Dependence of the mean nearest-neighbour distance of Zn4Cd4Te7S (Cm) on biaxial strain in the (100) plane

The aim is to find the biaxial strain in the (100) plane at which the mean nearest-neighbour distance of Zn4Cd4Te7S (Cm) reaches 2.6205 Å, within 0.0020 Å. Calculations with Stillinger-Weber in LAMMPS 22 Jul 2025 are used to answer this. Calculations are available only at -2, -1, 0, +1 and +2 %, so the question can be answered only for these settings.

A first calculation is made at -2 % and gives 2.6046 Å.

Given that stretching a crystal usually moves its atoms apart, and that the present value is too low, the setting -1 % follows. Its result is 2.6118 Å.

A linear estimate based on the last two results gives about +0.2 %. At 0 %, the nearest available setting, the value is 2.6199 Å.

With this value inside the tolerance, no further runs are needed.